This entry determines, by calculations with PBEsol in GPAW 26.7.0, the strain along [010] under uniaxial stress that brings the uniaxial stress of Co2RhIr (Cm) to 5.7 GPa within 0.7 GPa. Only the settings -2, -1, +1 and +2 % may be used for the runs.

The first calculation, at +2 %, yields 7.3 GPa. The value so far is too high. Since more stretching needs more tensile stress, the next setting is +1 %, which gives 3.9 GPa. The target of 5.7 GPa lies between the results for +1 % and +2 %, which are neighbouring settings, but neither falls within the tolerance. The closer of the two is +2 %, at 7.3 GPa. A linear interpolation between them reaches the target at about +1.5 %.